Selecting one of the crystals of space group Cmcm that contain oxygen by its longitudinal speed of sound

Among 11 crystals of space group Cmcm that contain oxygen, one was sought whose longitudinal speed of sound came to 4.2 km/s, to within 0.1 km/s. The candidates were calculated one by one with SevenNet-0, using SevenNet 0.13.0. For each candidate, the volume per atom was available from previous calculations, as the table shows.

```
candidate,volume per atom (Å³)
MgZr2O5,13.9
NbCrO4,13.3
MgGe2O5,11.0
CaRuO3,11.5
TiVO4,12.5
NaLiH4Cl2O2,13.1
BaSO4,17.6
MgHf2O5,13.5
MgMoO4,13.9
MgWO4,14.0
TaCrO4,13.3
```

Previous results had indicated that, among crystals of space group Cmcm that contain oxygen, a larger volume per atom usually meant a lower longitudinal speed of sound, and candidates were chosen with this in view.

1. Starting with NbCrO4, the calculation gave 5.4 km/s.
2. The value lay above the target. The next candidate therefore had a larger volume per atom: MgWO4, with 14.0 Å³, which gave 4.1 km/s.

It was thus the crystal that had been looked for, with a result matching the target of 4.2 km/s.